The aim was to find the pressure at which HfTa3O8 (R-3) attained a mean nearest-neighbour distance of 2.0315 Å within 0.0006 Å. Calculations were performed with PBEsol in VASP. Only the settings 0, 1.5, 3 and 4.5 GPa were available for the calculations.

The first run, at 1.5 GPa, gave 2.0353 Å. It is known that pressure usually brings the atoms closer together. As the current value was too high, 4.5 GPa was tried next and yielded 2.0276 Å. A straight line through the last two runs reached the target at about 3.0 GPa. The nearest available setting, 3 GPa, gave 2.0314 Å. This met the target of 2.0315 Å within the tolerance, completing the search after three runs.